The search described here concerns the biaxial strain in the (0001) plane at which the volume per atom of Y2AlInN4 (P3m1) attains 16.075 Å³, allowing a deviation of 0.020 Å³. It relies on calculations with CHGNet 0.3.0, run in the chgnet package. Results can be obtained at -1, -0.5, 0, +0.5 and +1 %, and at no other settings.

The starting point is -0.5 %, which gives 15.923 Å³.

It is known that stretching a crystal usually gives it more volume. As the value at this stage is too low, the search proceeds to +0.5 %, which gives 16.082 Å³.

This agrees with the target within the tolerance, so no further calculation is required.

The exact target of 16.075 Å³ would, according to interpolation between the runs, be attained at about +0.456 %.